At which number of layers does the ionisation energy of CdH2O2 (P-3m1) attain 4.63 eV, within a tolerance of 0.01 eV? This question is addressed by rev-vdW-DF2 calculations in VASP. The set of settings at which runs were possible comprises 1, 2, 3 and 4 layers and no others.

The search starts at 3 layers and returns 4.49 eV. This value is too low, and since a single run does not indicate the direction of change, a second run is made at 2 layers. It gives 4.54 eV. The result approached the target without attaining it, and the next setting, 1 layer, lies further on. It returns 4.63 eV. This falls within the tolerance, and the search is accordingly concluded.